In this exercise I search 13 crystals that contain tin for a formation energy of −2.1081 eV/atom, within 0.0700 eV/atom, calculating one candidate at a time with r2SCAN+D3(BJ) in the unnamed plane-wave code. The table below lists the mean nearest-neighbour distance of each candidate, taken from earlier calculations.

| candidate | mean nearest-neighbour distance (Å) |
|---|---|
| CdSn5O6 (Pmm2) | 2.1682 |
| ZrHfSn4Se4S8 (Cm) | 2.5929 |
| InAg6Sn (P4/mmm) | 2.9183 |
| CaCu2Sn2 (C2/m) | 2.6538 |
| CaCuAuSn2 (P2/c) | 2.7241 |
| Sn4SeS7 (P3m1) | 2.5810 |
| MgSnO3 (R-3) | 2.0321 |
| Pt2Sn3S10 (C2/m) | 2.4661 |
| CaCuAuSn2 (P2/m) | 2.7343 |
| ZrTaSn2Se8 (P2/m) | 2.6450 |
| SiSn3O8 (C2/m) | 1.8930 |
| WSnS4 (P-6m2) | 2.4945 |
| Sn3SeS5 (R3) | 2.5812 |

For crystals that contain tin, a larger mean nearest-neighbour distance has mostly gone with a higher formation energy in earlier results, and this guides my choice. I begin the search with CaCu2Sn2 and obtain −0.3452 eV/atom. This is too high, so I take a crystal with a smaller mean nearest-neighbour distance next: SiSn3O8, whose mean nearest-neighbour distance is 1.8930 Å. It gives −2.1021 eV/atom. So this crystal is the one I wanted, and I stop here.